This part of the work searches over biaxial strain in the (001) plane for Si5GeSnC5 (Cm) until its strain normal to the plane matches 1.138 % to within 0.100 %, using PET-MAD-S 1.6 calculations in UPET 0.3.1. We can carry out the calculations at -2, -1, +1 and +2 %, and at no other settings.

Starting from +2 %, we get -0.964 %. Our current value is too low, and a crystal that is stretched in a plane usually gets thinner across it. That tells us which side to search, so the next setting was +1 %, giving -0.442 %.

A linear estimate from the last two runs points to about -2.0 %. The nearest available setting is -2 %, and it gives 1.107 %. This meets the target of 1.138 % within the tolerance, and the search is finished.